# Finding the pressure at which MnS (wurtzite) reaches a target Fermi velocity

We determine at what pressure the Fermi velocity of MnS (wurtzite) comes to 2.023 ×10⁵ m/s within a tolerance of 0.050 ×10⁵ m/s. The calculations are carried out with PBEsol in VASP. Within the present set of calculations, the setting can take only the values 0, 1.5, 3, 4.5 and 6 GPa, and values in between are not accessible.

Starting at 0 GPa, we obtain 1.772 ×10⁵ m/s. With the first run placed at the outermost setting and its result below the target, every remaining candidate lies on one side. The next step is 3 GPa, and it gives 2.253 ×10⁵ m/s. Fitting a straight line to the last two results suggests a setting of about 1.6 GPa. The run at 1.5 GPa, which is closest to this estimate, gives 2.012 ×10⁵ m/s. That is close enough to the target, so the search stops at this point, having taken three runs.